# Crystals of space group P-43m that contain sulfur with a given lattice parameter a

Which of 12 crystals of space group P-43m that contain sulfur has a lattice parameter a of 6.08 Å, within 0.04 Å? The lattice parameter a is calculated for one candidate at a time with PET-MAD-S 1.6 in UPET 0.3.1. For each candidate the mean atomic mass is known beforehand:

| candidate | mean atomic mass (u) |
|---|---|
| MgZn3S4 | 44 |
| Cd4Te3S | 108 |
| Zn4Te3S | 85 |
| HgPb3S4 | 119 |
| Li3NbS4 | 30 |
| Zn4SeS3 | 55 |
| NbCu3S4 | 51 |
| Zn4TeS3 | 61 |
| TaCu3S4 | 62 |
| VCu3S4 | 46 |
| Hg4Se3S | 134 |
| Cd4Se3S | 90 |

Candidates are selected according to a trend among crystals of space group P-43m that contain sulfur: earlier results show that a higher mean atomic mass mostly goes with a larger lattice parameter a. The first candidate, HgPb3S4, gives a lattice parameter a of 6.42 Å. Too high, so the search turns to a lower mean atomic mass, choosing Cd4Se3S (90 u), which gives 6.07 Å. The search ends here, as this crystal fulfils the requirement.